Setting the strain normal to the plane of AlCo (CsCl type) by adjusting the biaxial strain in the (001) plane

The target is a strain normal to the plane of 0.921 % for AlCo (CsCl type), with a tolerance of 0.200 %, and the setting to be varied is the biaxial strain in the (001) plane. The calculations are done with PBE in VASP. The calculations are possible at the settings -2, -1, +1 and +2 % and at no others.

Starting at −2 %, the calculation returns 2.154 %.
So far the value is too high. Since a crystal that is stretched in a plane usually gets thinner across it, the next setting should lie on the side that corrects this, and −1 % was chosen. It gave 0.939 %.
With this result the target of 0.921 % is met within the tolerance, and the search ends.